Tuning the minimum direct gap of Si3N4 (P31c) by biaxial strain in the (0001) plane

Task: find the biaxial strain in the (0001) plane at which Si3N4 (P31c) has a minimum direct gap of 6.46 eV (tolerance 0.02 eV). Calculations are run with mBJ in VASP. Prior to these calculations, all structures had been relaxed with PBEsol. No settings other than -3, -2, -1 and 0 % can be run.

Run 1, at 0 %: 6.07 eV.

−1 % was chosen next, because the first run, made at one end of the range, had given a value that was too low and left settings on only one side. It gave 6.29 eV.

The last two runs, joined by a straight line, put the target near −1.8 %. At −2 %, the nearest available setting, 6.46 eV is obtained.

This meets the target of 6.46 eV within the tolerance. No further runs were made.